In this example we have 9 films with (010) faces and want to find one whose ionisation energy is 4.8 eV, within 0.1 eV. The ionisation energy is calculated for one candidate at a time, using r2SCAN in VASP 6.6.1. It is important to know that the atomic positions and cell shapes came from an earlier relaxation with PBEsol.

The table below lists the band gap of all candidates, taken from calculations done earlier.

```
candidate      crystal structure    film  band gap (eV)
Al5InP6(010)                  Cm  17.6 Å           1.45
InAlN2(010)               Pna2_1  10.0 Å           1.68
Sb2TeSeS(010)             P2_1/m   8.1 Å           1.41
BiSbTe4(010)                C2/m   9.2 Å           0.21
Sr2ZnWO6(010)             P2_1/c   5.6 Å           3.47
As2Te2S(010)                  Cm   3.9 Å           1.49
Si2N2O(010)               Cmc2_1  11.0 Å           3.66
CdHg2Te3(010)               Imm2  13.8 Å           0.90
AlHO2(010)                  Pnma   5.7 Å           5.15
```

To choose among the candidates, we rely on earlier results for films with (010) faces. In those, a larger band gap has mostly been accompanied by a higher ionisation energy. A first calculation for InAlN2(010) gives 5.7 eV. This is too high, so we next try a crystal with a smaller band gap: BiSbTe4(010), whose band gap is 0.21 eV. It gives 4.2 eV. A linear estimate from the last two results gives a band gap of about 0.80 eV. The closest remaining candidate is CdHg2Te3(010), at 0.90 eV. The result is 5.2 eV. At this point the search has come to an end without a match. Judging from the results so far and the rule that guided the search, the crystal we are looking for should have a band gap between 0.21 eV and 0.90 eV. However, none of the candidates we have not yet tried falls in that range, so there is nothing left to test. The closest result we obtained was that of CdHg2Te3(010), at 5.2 eV, after three runs in total.